Which of 12 crystals of space group Fm-3m has a transverse speed of sound of 4.005 km/s, within 0.080 km/s? The candidates are calculated one by one with PBEsol in the unnamed plane-wave code.

The table below lists the candidates together with their mean atomic masses, which are already known.

```
candidate	mean atomic mass (u)
Cu7Rh	68
TiSnPb2O6	68
CuAg7	102
BaSrTi2O6	42
Nb3W	116
BaSrZr2O6	50
Ba2InOsO6	68
Ba2ZrRuO6	56
Sr2ScRuO6	42
Rb2SnCl6	56
Ba2GaOsO6	63
NiCu7	63
```

The choice is guided by earlier results for crystals of space group Fm-3m, in which those with a higher mean atomic mass mostly have a lower transverse speed of sound.

The first candidate is CuAg7, whose transverse speed of sound comes out as 1.980 km/s.

The result lies below the target. Moving to a lower mean atomic mass, the next candidate is Ba2ZrRuO6, at 56 u, and it gives 3.738 km/s.

A straight line through the last two results puts the target at a mean atomic mass of about 49 u. BaSrZr2O6 comes nearest among those left, at 50 u. It gives 4.069 km/s.

This crystal is therefore the one sought, and the search ends.